Calculations with PBE in VASP were used to find the pressure at which AlGa2N3 (P3m1) has a minimum direct gap of 2.552 eV, within 0.020 eV. Calculations are restricted to the settings 0, 3, 6 and 12 GPa, and no others can be run.

At 0 GPa, the first run gave 2.186 eV. Since the first run already used an extreme setting and its value came out too low, the search could only continue in one direction. The next run was made at 3 GPa, which gave 2.289 eV. A linear estimate from the last two runs puts the target at about 10.7 GPa, so the nearest setting available, 12 GPa, was used next. It gave 2.562 eV. This agrees with the target of 2.552 eV within the tolerance. In total, three runs were made.